Calculations with rVV10 in VASP are used to find out at which pressure the lattice parameter a of ZrTiS4 (P-3m1) equals 3.5627 Å, to within 0.0020 Å. Only the settings 0, 0.5, 1, 1.5 and 2 GPa can be computed.

The first run, at 0 GPa, gives 3.5833 Å. The next setting follows from the fact that pressure usually shortens the lattice parameters. Since the value so far is too high, the run is made at 0.5 GPa, and the result is 3.5751 Å. This is closer, but the target has not yet been reached. The next run continues in the same direction, at 1 GPa, and gives 3.5671 Å. A linear estimate from the last two results places the target near 1.27 GPa. The next run is therefore at 1.5 GPa, the closest setting available, and it gives 3.5593 Å. The target of 3.5627 Å lies between the results for 1 GPa and 1.5 GPa, which are neighbouring settings, but neither result is within the tolerance. The closest is 1.5 GPa, with 3.5593 Å. A straight line between the two results reaches the target at about 1.28 GPa.

All of the runs from the steps above are collected here in the order they were carried out.

```
pressure (GPa)   a (Å)
0               3.5833
0.5             3.5751
1               3.5671
1.5             3.5593
```